In this exercise we ask at which pressure the band gap of H4C4NO (C2/c) reaches 3.436 eV, within 0.020 eV. We answer the question with HSE06+D3(BJ) calculations in the unnamed code. The calculations in this exercise can only be run at the following settings: 0, 1.5, 3 and 4.5 GPa.

A first run at 1.5 GPa gives a value of 3.473 eV.

That is above the target, but one point is not enough to know in which direction to move. A second run at 3 GPa gives 3.373 eV. At this point the search stops without success: the settings 1.5 GPa and 3 GPa are adjacent, their results bracket the target of 3.436 eV, and both lie outside the tolerance. The nearest result belongs to 1.5 GPa and is 3.473 eV. A straight line through the two points crosses the target near 2.1 GPa.